**The density of crystals that contain arsenic: locating a match**

We look for a crystal with a density of 5.1 g/cm³ within 0.1 g/cm³ among 11 crystals that contain arsenic. Each candidate gets its own RPBE calculation in GPAW. We start from the known mean atomic mass of all candidates:

```
candidate           mean atomic mass (u)
AlGa2As2N (I-4m2)                   55.0
GaAs (zinc blende)                  72.3
Al2InAs3 (P3m1)                     65.6
SrPd2As2 (I4/mmm)                   90.1
Ga2BiAs (P-4m2)                    105.8
AlAs (rock salt)                    51.0
Al2AsP (Ima2)                       40.0
InAs (rock salt)                    94.9
AlGa2As2P (Imm2)                    57.9
GaInAs2 (P3m1)                      83.6
Al2InSbAs2 (I-4m2)                  73.4
```

Earlier results for crystals that contain arsenic show that those with a higher mean atomic mass mostly have a higher density. We use this to guide the choice. The search begins with Al2AsP and obtains 2.9 g/cm³. Since the value is too low, we choose Al2InSbAs2, with a higher mean atomic mass of 73.4 u, and obtain 4.3 g/cm³. We need a higher mean atomic mass and take SrPd2As2, with 90.1 u. It returns 7.1 g/cm³. Fitting a straight line to the last two results places the target at a mean atomic mass of about 78.2 u. GaInAs2, at 83.6 u, is the closest of those left, and its result is 5.0 g/cm³. With this the target 5.1 g/cm³ is reached, and this crystal is our answer. The search uses four runs.